## Setting strain along [100] under uniaxial stress to obtain a target band gap for ZrO2 (P2_1/c)

The aim was to find the strain along [100] under uniaxial stress at which the band gap of ZrO2 (P2_1/c) reached 6.777 eV, within 0.006 eV. Calculations with PBE0-1/3 in VASP 6.6.1 were used to answer this. Structural relaxation had been done earlier with r2SCAN, and those structures were used as input. The set of settings at which runs could be made was restricted to -2.4, -1.2, 0, +1.2 and +2.4 %.

The first run, at 0 %, gave 6.798 eV. The value was above the target. Since one run gave no direction, a second run followed at +2.4 %, giving 6.742 eV. A linear estimate from the last two runs put the target at about +0.9 %, so the next run was made at the nearest available setting, +1.2 %. It gave 6.781 eV. This was within the tolerance of the target, and the search ended after three runs.